Calculations with HSE06@PBE in GPAW are used to find out which biaxial strain in the (001) plane brings the minimum direct gap of KNbO3 (cubic perovskite) to 4.012 eV, to within 0.007 eV. Before these calculations, the crystal structures were relaxed with PBEsol, which is another method. No settings other than -2, -1, 0, +1 and +2 % can be used in the calculations.

The first run, at 0 %, gives 4.058 eV. The result lies above the target, but with only one run it is not clear which way to move. A second run at +2 % gives 3.957 eV. Drawing a straight line through the last two results puts the target at about +0.9 %. The closest available setting is +1 %, and there the value is 4.012 eV. Since this lies within the tolerance, no further runs are needed.